The target is a maximum atomic spin moment of 0.647 μB for Ti2NbAl3Co2 (Pmm2). A deviation of up to 0.005 μB is acceptable. We change the strain along [100] under uniaxial stress and calculate with PBE in VASP 6.6.1. Only the following settings can be chosen for a run: -3.6, -2.4, -1.2 and 0 %.

First we try 0 %. We obtain 0.681 μB. The first run sat at one end of the range of settings, and its result came out too high. That leaves settings on one side only. The next run, at -1.2 %, gives 0.674 μB. We moved in the right direction, but not far enough. The next run is further on, at -3.6 %. It gives 0.583 μB. From the last two runs, a linear estimate gives about -1.9 %. The nearest available setting is -2.4 %. It yields 0.644 μB. We are done. The run at -2.4 % gives 0.644 μB, close enough to 0.647 μB. In total we needed four runs.